The task is to find the biaxial strain in the (001) plane at which the band gap of Sn4Te2SeS (Pm) reaches 0.961 eV, within 0.007 eV. We answer it with HSE06 calculations in PySCF. Before these calculations, the structures were relaxed with r2SCAN, which is not the method used for the values themselves. Here the available settings are -0.8, 0, +0.8 and +1.6 %, and results exist for no others.

At −0.8 %, the first run gives a value of 1.059 eV. We started at one end of the available settings, and the value there is too high. Only the settings on the opposite side can help, so the next run uses 0 % and yields 1.010 eV.

A straight line through the last two runs reaches the target at about +0.80 %. The nearest available setting is +0.8 %, which gives 0.964 eV. This is within the tolerance, so the search ends here after three runs.